### Which of the crystals that contain cobalt has the wanted formation energy

We look for a crystal with a formation energy of -0.5083 eV/atom, allowing 0.0300 eV/atom. There are 13 candidates, all crystals that contain cobalt. The calculations use PBEsol in GPAW 26.7.0, one candidate at a time.

The table below gives the mean nearest-neighbour distance for each candidate. The values come from earlier calculations.

| candidate | structure | mean nearest-neighbour distance (Å) |
|---|---|---|
| CoRu2Mo | P-6m2 | 2.576 |
| AlFeCo3Pd3 | P-4m2 | 2.575 |
| Al2Co5Cu | P3m1 | 2.437 |
| Fe3Co4Pt | Cmmm | 2.431 |
| Co7Cu | P4/mmm | 2.455 |
| Co2PtIrSi4 | Pm | 2.299 |
| TiTa2AlCo8 | P3m1 | 2.435 |
| TiCo6Ge6 | P6/mmm | 2.421 |
| CoIrSiGe | Pmn2_1 | 2.346 |
| Co2NiAg | Pmm2 | 2.480 |
| Al2CoNi | P2/m | 2.479 |
| MnFeCoNi | Pmm2 | 2.452 |
| Co5NiIr2 | C2/m | 2.524 |

For crystals that contain cobalt, those with a larger mean nearest-neighbour distance mostly have a higher formation energy. This guides the choice. We begin with Co5NiIr2 and get 0.0420 eV/atom. The result is above the target. We pick a crystal with a smaller mean nearest-neighbour distance. This is CoIrSiGe, at 2.346 Å. It gives -0.4633 eV/atom. The last two results give a straight line. The target lies at a mean nearest-neighbour distance of about 2.330 Å. Of the candidates left, Co2PtIrSi4 is closest (2.299 Å). It gives -0.6805 eV/atom. Answer: none. After three runs, the wanted mean nearest-neighbour distance should fall between 2.299 Å and 2.346 Å. None of the remaining candidates has a mean nearest-neighbour distance in that interval. The nearest result was CoIrSiGe's, at -0.4633 eV/atom.